# Search for a prescribed minimum optical phonon frequency among crystals of space group R3m

The target is a minimum optical phonon frequency of 101.56 cm⁻¹ within 4.00 cm⁻¹. Candidates are 12 crystals of space group R3m, calculated successively with LDA in CP2K. Each candidate's bulk modulus, taken from earlier calculations, is listed in the table.

| candidate | bulk modulus (GPa) |
|---|---|
| AlAsPN | 96.0 |
| Ga7AsP6 | 87.4 |
| BiSbTe3 | 41.8 |
| Hg2TeSe | 50.6 |
| CdPbTeSe | 60.0 |
| MgZnTe2 | 44.8 |
| Si6SnC | 103.4 |
| GaAlN2 | 159.5 |
| Ga4TeSe2S | 32.2 |
| ScZnInO4 | 169.3 |
| Al2SeS | 33.8 |
| Cd4HgTe5 | 45.4 |

Among crystals of space group R3m, a higher bulk modulus has mostly gone with a higher minimum optical phonon frequency in earlier results, and this guides the search.

1. For GaAlN2, the first candidate, the minimum optical phonon frequency is 180.41 cm⁻¹.
2. Since the value lies above the target, we turn to Ga7AsP6, whose bulk modulus is lower at 87.4 GPa. It gives 44.46 cm⁻¹.
3. Linear estimation suggests a bulk modulus of about 117.7 GPa. Among those left, Si6SnC (103.4 GPa) is closest, with a result of 104.23 cm⁻¹.

Si6SnC satisfies the target of 101.56 cm⁻¹, giving 104.23 cm⁻¹.